The question is at which biaxial strain in the (0001) plane the maximum zone-centre phonon frequency without LO shift of Cd2AsCl (P3m1) reaches 198 cm⁻¹, within 2 cm⁻¹. I answered it with calculations using PBE in CP2K 2026.2. Runs were only possible at -2.4, -1.2, 0, +1.2 and +2.4 %, so the answer is limited to those points.

At -1.2 %, the first calculation comes out at 211 cm⁻¹. Since the value is too high and a single point gives no direction, I tried -2.4 % next, which gives 229 cm⁻¹. Drawing a straight line through the last two points puts the target near -0.3 %. At 0 %, the closest setting available, the result is 199 cm⁻¹. With that, the target is met within tolerance and no further runs are needed.